Tuning the transverse strain of IrWO4 (I4_1md) by strain along [100] under uniaxial stress

Which strain along [100] under uniaxial stress brings the transverse strain of IrWO4 (I4_1md) to -0.189 %, within 0.030 %? CHGNet 0.3.0 calculations in the chgnet package are made at several settings to find out. Runs are available only at -1.6, -0.8, +0.8 and +1.6 %.

Starting at +1.6 % gives a value of -0.262 %. It is known that a crystal that is stretched in one direction usually shrinks across it. The value so far being too low, -0.8 % was chosen next and gave 0.168 %. The target lies between the results at -0.8 % and +1.6 %, so the next run is at +0.8 %. It gives -0.169 %. The target of -0.189 % is met within the tolerance, and the search is complete.